Finding the biaxial strain in the (001) plane that gives InCo2CuO4 (C2/m) a chosen mean nearest-neighbour distance

For InCo2CuO4 (C2/m), which biaxial strain in the (001) plane gives a mean nearest-neighbour distance of 1.9496 Å, within 0.0010 Å? We answer this with calculations in VASP 6.6.1, using PBEsol. Calculations can be run only at the following settings: -1, 0, +1 and +2 %.

A first calculation at -1 % yields 1.9316 Å. As things stand the result is too low. We know that stretching a crystal usually moves its atoms apart, and this points towards +1 %. That setting gives 1.9491 Å. Since this is close enough to 1.9496 Å, the search ends at this point.